The question is at what biaxial strain in the (001) plane the density of Ge2Bi2Te5 (Cm) equals 6.435 g/cm³, give or take 0.010 g/cm³. Each run is a PBE calculation in GPAW 26.7.0. The choice is limited to -0.8, 0, +0.8 and +1.6 %. Settings in between can't be run.

The search begins at 0 %, with a result of 6.607 g/cm³.

We are too high at the moment. Since stretching a crystal usually lowers its density, +1.6 % is the sensible next step. It comes out at 6.442 g/cm³. Good enough. The search is finished.